Matching a set electron affinity within a group of sheets that contain arsenic

Which of 8 sheets that contain arsenic has an electron affinity of 4.2 eV, within 0.1 eV? We calculate the electron affinity for one candidate at a time. Each run uses PBE in Quantum ESPRESSO 7.5.

We start from known values. The table shows the band gap of each candidate, taken from earlier calculations.

```
candidate    band gap (eV)
BAs                   0.76
Si4Sn2As3P3           1.60
SbAsN2                1.84
SbAsTe2Se             0.69
As2Se2S               1.87
As4SeS5               2.17
As2S3                 2.28
AsN                   1.89
```

The choice is guided by earlier results for sheets that contain arsenic. In those, the band gap and the electron affinity mostly move in opposite directions. A larger band gap therefore points to a smaller electron affinity. As2S3 is calculated first. Its electron affinity is 3.7 eV. Too low. We move to a smaller band gap and choose Si4Sn2As3P3 (1.60 eV). The result is 3.9 eV. The result is below the target. The next candidate should have a smaller band gap. We take BAs, whose band gap is 0.76 eV. It gives 4.2 eV. The result is close enough to the target. This crystal is the answer.